## Screening crystals of space group R3m that contain arsenic for a given estimated Vickers hardness

The question is which of 13 crystals of space group R3m that contain arsenic has an estimated Vickers hardness of 3.62 GPa, within 0.10 GPa. The estimated Vickers hardness was calculated for one candidate at a time, with MACE-MPA-0 in MACE 0.3.16.

For each candidate, the formation energy from earlier calculations is as follows.

| candidate | formation energy (eV/atom) |
|---|---|
| AlGa4As5 | -0.3791 |
| Ga5SbAs4 | -0.2917 |
| Al3InSb3As | -0.1948 |
| Al2AsP | -0.5505 |
| GaIn4As2P3 | -0.2368 |
| B5Sb2AsP2 | 0.1402 |
| Al3InSbAs3 | -0.3214 |
| GaIn4Sb3As2 | -0.1600 |
| Ga8As4P3N | -0.3045 |
| Al2Ga5As5P2 | -0.4069 |
| Ga2In3Sb4As | -0.1212 |
| In4SbAsP2 | -0.1737 |
| Ga2AsP | -0.3861 |

Among crystals of space group R3m that contain arsenic, a higher formation energy has generally gone together with a lower estimated Vickers hardness in earlier results. The selection here is guided accordingly.

The calculation for Al3InSbAs3, the first candidate, gives 3.74 GPa. That is too high, so the next candidate should have a higher formation energy: Ga8As4P3N, at -0.3045 eV/atom. It gave 5.54 GPa. The result for Ga8As4P3N moved away from the target, against the rule of thumb, so the formation energy is evidently not all that counts. Since the result is above the target, I chose a crystal with a higher formation energy, namely Ga2In3Sb4As (-0.1212 eV/atom), which gave 3.00 GPa. A linear estimate from the last two results points to a formation energy near -0.1659 eV/atom. The closest remaining candidate is GaIn4Sb3As2, at -0.1600 eV/atom, which gives 2.94 GPa. For GaIn4Sb3As2, the outcome departed from the target instead of approaching it, indicating that the formation energy is only a rough guide. Since the result is below the target, I chose a crystal with a lower formation energy, namely GaIn4As2P3 (-0.2368 eV/atom), which gave 3.87 GPa. Draw a straight line through the last two points. It reaches the target at a formation energy of roughly -0.2162 eV/atom. Al3InSb3As, at -0.1948 eV/atom, is the closest match left. It gives 3.58 GPa. The result agrees with 3.62 GPa, which identifies this crystal as the one sought.